## Searching single layers that contain oxygen for a given effective electron mass

Our target is an effective electron mass of 1.91 mₑ, within 0.09 mₑ, among 12 single layers that contain oxygen. The effective electron mass is calculated one crystal at a time with r2SCAN+rVV10 in the unnamed code.

For reference, these are the band gaps of the candidates from earlier calculations.

```
candidate,band gap (eV)
MgTiO3,3.95
V2O5,2.53
ZnSn2O3,2.39
MgMn2O8,2.10
W4S3O5,1.52
Tl2O,1.16
ZnPb2O3,2.34
CrClO,1.65
MgGeSn2O4,2.71
MoO3,2.21
ZnGeSn2O4,2.74
ZnPbO2,2.07
```

Earlier results for single layers that contain oxygen show that those with a larger band gap mostly have a larger effective electron mass. We use this to guide the choice.

1. The first candidate, MoO3, comes out at 0.66 mₑ.
2. The value is too low. Going to a larger band gap, the next candidate is ZnGeSn2O4 at 2.74 eV, giving 1.98 mₑ.

That matches 1.91 mₑ within the tolerance, so this crystal is our answer.